I tried to identify which of 9 crystals that contain aluminium has a formation energy matching -0.65 eV/atom within 0.04 eV/atom. For this I ran PET-OMat-S calculations in UPET, one candidate at a time. The table below lists the mean nearest-neighbour distance of each candidate, taken from earlier calculations.

<table>
<tr><th>candidate</th><th>mean nearest-neighbour distance (Å)</th></tr>
<tr><td>ZrAl2 (P6/mmm)</td><td>2.7034</td></tr>
<tr><td>GaAlN2 (Pmc2_1)</td><td>1.9174</td></tr>
<tr><td>NbCrAlC (P-6m2)</td><td>2.2413</td></tr>
<tr><td>AlFeNiAg (F-43m)</td><td>2.6150</td></tr>
<tr><td>NaAl2AgTe4 (I-4)</td><td>2.7237</td></tr>
<tr><td>Al5NiCuRu3 (Pm)</td><td>2.5411</td></tr>
<tr><td>Li2AlGaTe4 (Pc)</td><td>2.6828</td></tr>
<tr><td>Sc3AlGaN5 (Imm2)</td><td>2.1469</td></tr>
<tr><td>AlIn4Sb5 (R3m)</td><td>2.8158</td></tr>
</table>

Since earlier results for crystals that contain aluminium show that a larger mean nearest-neighbour distance mostly means a higher formation energy, I used the mean nearest-neighbour distance to decide where to look next.

For NaAl2AgTe4, the first candidate, I got a formation energy of -0.51 eV/atom. Since the result was above the target, I moved to a smaller mean nearest-neighbour distance and tried AlFeNiAg (2.6150 Å), which gave -0.01 eV/atom. With AlFeNiAg, the search moved away from the target instead of closer, so the mean nearest-neighbour distance is not all that counts. I still went on with the search. Because the result was too high, I looked for a smaller mean nearest-neighbour distance and chose Sc3AlGaN5 at 2.1469 Å. I got -1.39 eV/atom. To bring the result up, I went to Al5NiCuRu3, which has a larger mean nearest-neighbour distance (2.5411 Å). Its result was -0.64 eV/atom. This crystal is the one I was looking for, so the search ended there.